## Setting the Fermi velocity of InAg3 (Cu3Au type) by adjusting the strain along [001] under uniaxial stress

At which strain along [001] under uniaxial stress does InAg3 (Cu3Au type) attain a Fermi velocity of 11.78 ×10⁵ m/s within 0.01 ×10⁵ m/s? I address this question with PBE in the unnamed plane-wave code. Only the settings 0, +1, +2 and +3 % could be computed, so the answer has to be chosen from among them.

At 0 %, the first calculation yields 11.80 ×10⁵ m/s.

My first result, obtained at one limit of the settings, exceeded the target. With only one direction left to explore, I ran +2 % next and obtained 11.73 ×10⁵ m/s.

Following a straight line through the last two runs, the target should lie near +0.6 %. The nearest available setting, +1 %, gives 11.78 ×10⁵ m/s.

This matches the target of 11.78 ×10⁵ m/s within the tolerance, so I stopped the search after three runs.